This section searches 10 point defects in crystals that contain gallium for a gap between filled and empty levels of 3.26 eV within 0.10 eV, calculating one candidate after another with HISS in the unnamed plane-wave code.

For each candidate, the distance to the site's neighbours is available from earlier calculations. The values are these:

```
candidate   crystal structure                      defect  mean distance to neighbours (Å)
GaIn3Sb4                I-42m   B-doped, cell of 32 atoms                           2.3473
AlGaPN                 Pmn2_1                    12.5% Mn                           2.0196
GaCuSe2                 I-42d  Cr-doped, cell of 32 atoms                           2.5574
Ga2O3                    C2/m                    8.33% Ni                           1.9564
NbGaO4                   P2/c  Mo-doped, cell of 48 atoms                           1.9608
TaGaO4                   P2/c   P-doped, cell of 24 atoms                           2.1248
Ga7SbAs3P3               Imm2  Fe-doped, cell of 28 atoms                           2.4234
GaAs                     Pa-3  In-doped, cell of 32 atoms                           2.6126
GaHgSbTe                  R3m                      25% Se                           2.6780
GaAgO2                 Pna2_1   S-doped, cell of 32 atoms                           2.2380
```

Earlier results for point defects in crystals that contain gallium show that those with a larger distance to the site's neighbours mostly have a smaller gap between filled and empty levels. This guides the choice of the next candidate.

The first run, on S-doped GaAgO2, yields 2.20 eV.

The value is below the target, which calls for a smaller distance to the site's neighbours. Mo-doped NbGaO4, at 1.9608 Å, gives 2.93 eV.

Too low. Next: Ga2O3 with 8.33% Ni, with a smaller distance to the site's neighbours (1.9564 Å). Result: 3.32 eV.

This crystal is the one sought, and the search ends after three runs.